The question here is at which pressure the band gap of CoSO4 (Cmcm) reaches 0.412 eV, within 0.005 eV. It is answered with PBE calculations in the unnamed plane-wave code. For this question the available runs cover 0, 1.5, 3 and 4.5 GPa only.

The opening run is made at 3 GPa and comes out at 0.440 eV. This is too high, and since a single run does not show which way to go, a second one is made at 4.5 GPa, giving 0.414 eV. With this the result falls inside the tolerance, so no further runs are needed.